The biaxial strain in the (10-10) plane at which the density of GeO2 (P3_221) attains 4.07 g/cm³, to within 0.01 g/cm³, is to be determined. For this purpose, calculations are carried out with PET-OMat-S using UPET. The settings open to calculation are restricted to -2, -1, 0, +1 and +2 %.

At 0 %, the first run yields 4.02 g/cm³. The value obtained so far is too low. Since stretching a crystal usually lowers its density, the next run is made at -2 %, which gives 4.12 g/cm³. From a straight line through the two most recent results, the target is expected at about -1.0 %. At -1 %, the closest setting available, 4.07 g/cm³ is obtained. Since this falls within the tolerance, the search is complete, three runs having been made.

A summary of every run described so far is provided below, with the runs listed in the order in which they were made.

<table>
<tr><th>strain (%)</th><th>density (g/cm³)</th></tr>
<tr><td>0</td><td>4.02</td></tr>
<tr><td>-2</td><td>4.12</td></tr>
<tr><td>-1</td><td>4.07</td></tr>
</table>